Among 8 films that contain carbon, we look for one with an ionisation energy of 8.8 eV ± 0.1 eV. Candidates are calculated one by one with SCAN in VASP 6.6.1. The geometries come from a prior relaxation with r2SCAN. Each candidate's band gap is already available from earlier calculations, as shown here.

```
candidate       crystal structure             film  band gap (eV)
Na2PtC2(11-20)              P-3m1            4.5 Å          0.942
CaCd2C3N6(010)               C2/m           10.7 Å          2.844
MgC2(001)                  I4/mmm           16.9 Å          2.367
CaC2(001)                  I4/mmm           15.8 Å          1.896
CO2(100)                 P4_12_12            8.1 Å          5.347
SiC(110)              zinc blende  7.7 Å, H-capped          2.427
Mg2C(110)            antifluorite           11.5 Å          0.720
GeSiC2(100)                 P-4m2  7.9 Å, H-capped          2.433
```

Among films that contain carbon, a larger band gap has mostly gone with a higher ionisation energy in earlier results, and the search uses this. We begin with MgC2(001). Its ionisation energy comes out as 7.0 eV. The result lies below the target. A crystal with a larger band gap comes next, CaCd2C3N6(010) (2.844 eV), and gives 5.5 eV. The rule of thumb fails for CaCd2C3N6(010), whose result is further from the target. Since the band gap does not tell the whole story, the search continues. To raise the value, the next choice has a larger band gap: CO2(100), with 5.347 eV, giving 8.8 eV. With this result, the crystal fits the target of 8.8 eV, and no further candidates are needed. The search took three runs.